Our task is to find the pressure at which YGaIn2N4 (Pm) has a lattice parameter a of 5.419 Å, within 0.005 Å. Calculations with r2SCAN, run in VASP, will answer it. We can carry out runs at 0, 1.5, 3 and 6 GPa and at no other settings.

Starting at 0 GPa, we find 5.521 Å.

So far the value is too high. Physics gives a clear hint here: pressure usually shortens the lattice parameters. Following that hint, we move to 1.5 GPa and obtain 5.494 Å.

Drawing a straight line through the last two results, we expect the target at roughly 5.7 GPa. We run at 6 GPa, the closest available setting, and obtain 5.417 Å.

That is close enough to the target of 5.419 Å, so we stop.